Using LDA+U calculations in the unnamed plane-wave code, one crystal at a time, we look among 8 crystals that contain selenium for a volume per atom of 23.5 Å³, within 0.2 Å³. Before any calculation, the mean atomic mass of all candidates is known. It is listed below.

| candidate | structure | mean atomic mass (u) |
|---|---|---|
| Mg2SeS | P3m1 | 39.91 |
| Cd4Se3S | R3m | 89.83 |
| Zn4Se3S | R3m | 66.31 |
| Cd2SeS | P3m1 | 83.96 |
| Mg4Se3S | R3m | 45.77 |
| TiSe2 | P4_2/mnm | 68.60 |
| CsLiMoSe4 | F-43m | 78.81 |
| Zn2SeS | P3m1 | 60.45 |

Among crystals that contain selenium, earlier results show that a higher mean atomic mass mostly goes with a larger volume per atom. This trend helps us decide which candidate to try next.

1. The first candidate is Mg4Se3S, and its volume per atom comes out as 24.4 Å³.
2. Since the result is too high, we choose Mg2SeS, whose mean atomic mass of 39.91 u is lower. The calculation gives 23.5 Å³.

With this result the search ends, since the crystal matches the target of 23.5 Å³.